### Biaxial strain in the (001) plane needed to reach a target band gap in GaIn2Cu3Se6 (P-4m2)

Using PBE0 in VASP, we determine at which biaxial strain in the (001) plane the band gap of GaIn2Cu3Se6 (P-4m2) comes to 1.400 eV, within 0.008 eV. The crystal structures were relaxed beforehand with PBEsol, a different method from the one used for the values here. The runs were limited to -1, -0.5, 0, +0.5 and +1 %, and any answer has to be chosen from among these settings.

The search starts at 0 %, and the value there is 1.451 eV.
Since the result is too high and a single run gives no direction, the next calculation is at −1 %. The result is 1.514 eV.
A linear estimate from the last two results puts the target near +0.81 %. We run the closest available setting, +1 %, and obtain 1.351 eV.
From the last two runs, a linear estimate places the target at roughly +0.40 %. The next run is at +0.5 %, the closest available setting, and yields 1.400 eV.
Since this lies within the tolerance, the search is finished.

The complete set of runs described here is given in the table that follows, in chronological order.

```
strain (%),band gap (eV)
0,1.451
-1,1.514
1,1.351
0.5,1.400
```